Which of 10 crystals of space group Pnma that contain silicon has a density of 6.063 g/cm³, within 0.200 g/cm³? The density is calculated with PET-OMat-S in UPET for one candidate at a time.

The following table gives the known mean atomic mass of every candidate.

\begin{tabular}{lr}
\hline
candidate & mean atomic mass (u) \\
\hline
MgSiO3 & 20.1 \\
HfPdSi & 104.3 \\
NiSi & 43.4 \\
HfMnSi & 87.2 \\
ScNiSi & 43.9 \\
TiCoSi & 45.0 \\
ZrSi & 59.7 \\
PdSi & 67.3 \\
NbIrSi & 104.4 \\
MnCoSi & 47.3 \\
\hline
\end{tabular}

Among crystals of space group Pnma that contain silicon, a higher mean atomic mass mostly goes with a higher density, according to earlier results. The search makes use of this.

1. For PdSi, the first candidate, the calculation gives 7.420 g/cm³.
2. Too high a value calls for a lower mean atomic mass, so MnCoSi (47.3 u) follows. It gives 6.582 g/cm³.
3. The last two results, joined by a straight line, point to a mean atomic mass of about 34.9 u. NiSi, with 43.4 u, is the closest remaining candidate and gives 5.944 g/cm³.

The crystal therefore meets the requirement, and no further candidate is examined.